Using UPET and PET-OMAD-S, we search for the share of As replaced by Sb at which GaInAsP (Cm) reaches a volume per atom of 25.8 Å³ within 0.1 Å³. Calculations are available only at the following settings: 0, 33.3, 66.7 and 100 %.

Starting at 0 %, the calculation yields 24.1 Å³. Since the opening run sat at an end of the available settings and fell short of the target, the search can move in one direction only. The next candidate is 66.7 %, which yields 25.8 Å³. This is within the tolerance, so the search ends.